Using PBE in SIESTA 5.4.2, we go through 11 crystals of four elements one by one, looking for a net spin moment per atom of 0.743 μB within 0.070 μB. We already have the density of states near the Fermi level for all candidates from earlier calculations. Here they are:

| candidate | structure | DOS within 0.2 eV of the Fermi level (states/eV per atom) |
|---|---|---|
| FeNiPdPt | Pmmm | 0.80 |
| MnFeCo3Ni3 | P-4m2 | 1.05 |
| Mn6Cd2CN | P4/mmm | 0.59 |
| ZrTiCrN3 | Imm2 | 0.34 |
| MnFe3Co2Ni2 | Fmmm | 0.96 |
| La2AlCo2As | P4mm | 0.65 |
| Ca2NbFeO6 | P4/mmm | 0.27 |
| TaFePb2Se6 | Fm-3m | 0.67 |
| NbFePb2O6 | Amm2 | 0.22 |
| Ba2ZrRuO6 | P4/mmm | 0.29 |
| NaScFe2O4 | P4/mmm | 0.45 |

Earlier results for crystals of four elements show that those with a higher density of states near the Fermi level mostly have a larger net spin moment per atom, which helps choose where to look next. Our first calculation is for MnFe3Co2Ni2 and gives 2.075 μB. The value lies above the target, and NaScFe2O4, whose density of states near the Fermi level of 0.45 states/eV per atom is lower, is tried next. The result is 0.770 μB. So this is the one, and no further candidates need checking.